Determination of the strain along [1-100] under uniaxial stress at which Pd3P2S8 (P-3m1) attains a target effective hole mass

For Pd3P2S8 (P-3m1), the strain along [1-100] under uniaxial stress giving an effective hole mass of 1.242 mₑ, with a tolerance of 0.006 mₑ, was searched for. The calculations were carried out at the PBE+D3(BJ) level using GPAW. The accessible settings are restricted to -3, -1.5, 0, +1.5 and +3 %, and no runs are possible at any other value.

At −3 %, a value of 1.132 mₑ was obtained in the first run. A value below the target was obtained in the first run, which used a setting at one end of the range. The search is therefore continued on the one remaining side, with −1.5 %. The result is 1.177 mₑ. The last two results, joined by a straight line, place the target at about +0.7 %. At 0 %, the nearest setting available, 1.223 mₑ was obtained. The target was approached but not reached. The setting was therefore advanced to +1.5 %, which gave 1.239 mₑ. The tolerance is met, and the search is concluded with four runs in total.